### Search for the biaxial strain in the (001) plane at which ZrTiSi2 (Pmc2_1) reaches a given volume per atom

For ZrTiSi2 (Pmc2_1), the biaxial strain in the (001) plane is varied until the volume per atom comes to 16.355 Å³ within 0.040 Å³. Runs use SevenNet with SevenNet-l3i5. The available settings are -2.4, -1.2, 0, +1.2 and +2.4 %. Runs at other settings are not possible.

Starting at 0 %, the result is 16.554 Å³.

The value is too high, and stretching a crystal usually gives it more volume. The next setting is therefore −2.4 %, with a result of 16.169 Å³.

Drawing a straight line through the last two runs puts the target at about −1.2 %. The run at −1.2 %, nearest to it, gives 16.359 Å³.

This is within the tolerance, so the search ends.